PBE+D3 calculations in CP2K 2026.2 are used to find the strain along [001] under uniaxial stress that gives SnPbO2 (P4mm) a volume per atom of 19.63 Å³. A result within 0.03 Å³ counts as a match. The settings that can be computed are -2, -1, 0, +1 and +2 %.

At 0 %, the first result is 19.77 Å³. So far the result is too high. Since stretching a crystal usually gives it more volume, the search moves to −2 %. The value there is 19.45 Å³.

By a straight line through the last two results, the target lies at about −0.9 %. −1 % is the nearest setting that can be used. It gives 19.61 Å³. This is within the tolerance of the target. The search ends.